Here 12 crystals of four elements are searched for a band gap of 3.50 eV, within 0.10 eV, with one candidate at a time calculated by r2SCAN+D3(BJ)-ATM in the unnamed code.

For each candidate, earlier calculations give the mean nearest-neighbour distance shown in the table.

```
candidate            mean nearest-neighbour distance (Å)
Al2In2AsP3 (Fmm2)                                   2.43
Mg2SiGeP4 (I-4)                                     2.33
LaLuAl2O6 (R32)                                     1.98
Ba2ZrTiO6 (Pmm2)                                    2.14
Ba4ZrTi3O12 (Im-3m)                                 2.16
GaTlCu2S4 (I-42m)                                   2.33
Al2InBAs4 (R3m)                                     2.34
Al2GaIn2Sb5 (R3m)                                   2.69
GaInAu2O4 (C2/m)                                    2.04
Ca3Ag3AsP2 (P3)                                     2.76
Sc2AlInN4 (Cm)                                      2.15
LaTaSi2O8 (I-4m2)                                   1.74
```

The choice is guided by earlier results for crystals of four elements: in these, a larger mean nearest-neighbour distance mostly comes with a smaller band gap.

For Ba2ZrTiO6, the first candidate, the result is 2.84 eV.

Too low a result calls for a smaller mean nearest-neighbour distance, and GaInAu2O4, with 2.04 Å, gives 0.19 eV.

Against expectation, GaInAu2O4 led away from the target, so factors besides the mean nearest-neighbour distance matter. The search continues nonetheless. With the result below the target, LaTaSi2O8 is chosen for its smaller mean nearest-neighbour distance of 1.74 Å. It gives 3.44 eV.

The crystal thus meets the target within the tolerance, and the search ended.